The goal is a lattice parameter a of 6.45 Å for Li2Te (antifluorite), with a tolerance of 0.01 Å, and the setting we vary is the pressure. Each run is an r2SCAN calculation in GPAW. The set of possible runs is limited to 0, 0.5, 1 and 2 GPa.

Starting at 0 GPa, the result is 6.53 Å. The value so far is too high. We know that pressure usually shortens the lattice parameters, so the next setting should lie on the side that corrects this. That points to 1 GPa, which gives 6.45 Å. Since this is within the tolerance of the target value, there is no need for another run.